For WSe3 (P-42_1m), I searched for the biaxial strain in the (001) plane that gives a minimum direct gap of 1.01 eV within 0.01 eV, using HSE06 in VASP. The input structures are PBE+D3(BJ)-relaxed. Only -0.8, 0, +0.8 and +1.6 % can be run, and nothing in between.

Starting at −0.8 % gives 0.98 eV. Too low at the extreme setting means the remaining settings are all on one side. The next run uses +0.8 % and returns 1.05 eV. From a linear estimate the target lies at about −0.11 %, so next is 0 %, the closest available. It gives 1.01 eV. Within tolerance. The answer is 0 %, with 1.01 eV (three runs in total).